Among 11 crystals that contain antimony, the aim was to find one with a volume per atom of 25.52 Å³, within 0.40 Å³. Each candidate was calculated separately with r2SCAN in the unnamed plane-wave code. The following table lists the candidates with their mean atomic mass, which did not need to be calculated.

```
candidate          mean atomic mass (u)
SrCu2Sb2 (P-3m1)                  91.65
Al4SbAsP2 (Cm)                    45.82
Ga8Sb7P (F-43m)                   90.07
Al4In2Sb4AsP (Cm)                 77.54
ZnSnSb2 (I-42d)                  106.90
Mg6AuSb (Amm2)                    58.07
Zr2TaSbN4 (P-6m2)                 67.65
Al5InSbAs3P2 (P1)                 54.85
GaIn3Sb4 (Pmm2)                  112.65
NaSbSe2 (Pmmn)                    75.67
RhSb3 (Im-3)                     117.05
```

Earlier results showed a trend for crystals that contain antimony: those with a higher mean atomic mass mostly had a larger volume per atom. This guided which candidate was tried.

I started with Al4SbAsP2, which gave 23.15 Å³.

The value was too low. The next candidate therefore had a higher mean atomic mass: Mg6AuSb, with 58.07 u, which gave 21.84 Å³.

Contrary to the rule of thumb, the result for Mg6AuSb was further from the target. So the mean atomic mass was not all that counted, and I carried on with the search. To bring the value up, a candidate with a higher mean atomic mass was needed. The choice was NaSbSe2, at 75.67 u, and its result was 25.59 Å³.

Since this was close enough to 25.52 Å³, this crystal was the one looked for and the search ended after three runs.